Sought is the strain along [111] under uniaxial stress at which HfN (rock salt) has a mean nearest-neighbour distance of 2.2677 Å, within 0.0006 Å. Calculations with HSE06 in the unnamed plane-wave code are used. Only -1.2, 0, +1.2 and +2.4 % are supported as settings for new runs.

A first run is made at 0 %, giving 2.2604 Å.

It is known that stretching a crystal usually moves its atoms apart. With the current value too low, +2.4 % was therefore chosen next, and 2.2680 Å was obtained.

Since the target is reached within the tolerance, the search is complete.

An exact 2.2677 Å would correspond to about +2.31 %, as interpolated between the runs.